This page records a search among 10 crystals of space group Cmmm that contain cobalt for a net spin moment per atom of 2.14 μB (tolerance 0.05 μB). Each candidate was calculated individually with PBEsol as implemented in FLEUR. Structural relaxation was carried out beforehand with PBE, and the resulting structures were used without further change.

For each candidate, the density of states near the Fermi level has already been calculated. These values are collected below.

| candidate | DOS within 0.2 eV of the Fermi level (states/eV per atom) |
|---|---|
| Co3Rh | 1.324 |
| MnFe3Co2 | 0.804 |
| FeCo | 0.875 |
| CoNi2Cu | 1.292 |
| CoNi2Pd | 1.429 |
| Fe3Co2Pt | 0.996 |
| CoNi2Ru | 1.429 |
| Fe3Co | 0.751 |
| Fe3Co2Ni | 1.036 |
| Fe3Co2Pd | 1.002 |

Among crystals of space group Cmmm that contain cobalt, a higher density of states near the Fermi level has in earlier results mostly gone together with a smaller net spin moment per atom, and the search makes use of this.

The first candidate is Fe3Co2Ni, whose net spin moment per atom comes out as 2.07 μB. As the result falls short of the target, the search moves to a lower density of states near the Fermi level. The next candidate, Fe3Co2Pd (1.002 states/eV per atom), yields 2.08 μB. The next candidate is Fe3Co2Pt, selected for its lower density of states near the Fermi level of 0.996 states/eV per atom, since the previous value was too low. Its result is 2.04 μB. Against the rule of thumb, Fe3Co2Pt takes the result further from the target. This indicates that the density of states near the Fermi level does not account for everything, and the search is continued. To raise the result, a candidate with a lower density of states near the Fermi level is needed. FeCo, at 0.875 states/eV per atom, gives 2.17 μB. The result falls within the tolerance, so this crystal is the one that was looked for, and the search ends after four runs.